Pressure as a control on the lattice parameter c of Sr2ZrTiO6 (P4/mmm)

Using LDA in SIESTA 5.4.2, we look for the pressure that brings the lattice parameter c of Sr2ZrTiO6 (P4/mmm) to 3.92 Å, allowing a tolerance of 0.01 Å. No settings other than 0, 5, 10 and 15 GPa were considered in the runs.

The first run, at 0 GPa, gives 4.01 Å.

The current value is too high, and the physics offers a clear guide here: pressure usually shortens the lattice parameters. Following this, the search turns to 10 GPa, where the value is 3.94 Å.

From a linear estimate based on the last two runs, the target should lie near 12.9 GPa. A run at the nearest available setting, 15 GPa, gives 3.92 Å.

The value falls within the tolerance, and the search stops here, having used three runs.